The question addressed here is at which strain along [100] under uniaxial stress the volume per atom of HfTi4N5 (I4/m) reaches 10.032 Å³, within 0.007 Å³, and it is answered by PBE calculations in VASP 6.6.1. Calculations are available only at -2.4, -1.6, -0.8 and 0 %, so the answer can be given only in terms of these settings.

At -1.6 %, the initial run produces 9.987 Å³.

The present value is too low. Given that stretching a crystal usually gives it more volume, the appropriate step is towards -0.8 %, and the run at that setting returned 10.034 Å³.

No further calculation is required, as this result already lies within the tolerance.

If one interpolates between the runs, exactly 10.032 Å³ is expected at about -0.834 %.